The goal is a minimum direct gap of 1.076 eV for W3MoTe2Se6 (P3m1), within 0.020 eV, by adjusting the biaxial strain in the (0001) plane. The runs below were done with PBE+D3(BJ) in VASP 6.6.1. The set of settings is fixed at -1.5, -0.75, 0, +0.75 and +1.5 %, and runs outside that set are not possible.

Starting at 0 %, the calculation gives 1.148 eV. This is too high. One run does not show which direction to move in, so the second run is at -0.75 %, giving 1.233 eV.

Drawing a straight line through the last two points puts the target near +0.64 %. I used +0.75 %, the closest available setting, and got 1.068 eV. That falls within the tolerance around the target, which ends the search.